At which pressure does the Drude plasma energy of Pd (fcc) reach 7.0 eV, within 0.1 eV? This was determined with PBE calculations in VASP. Runs are restricted to 0, 5, 10 and 20 GPa.

Starting at 5 GPa, the calculation yields 7.2 eV. To see which way to move from a value that is too high, the setting is changed to 20 GPa, where the result is 7.7 eV. Next, 0 GPa is chosen as the available setting nearest to -1.0 GPa, where a straight line through the last two results meets the target. It gives 7.0 eV. That is close enough to 7.0 eV, and the search concludes after three runs.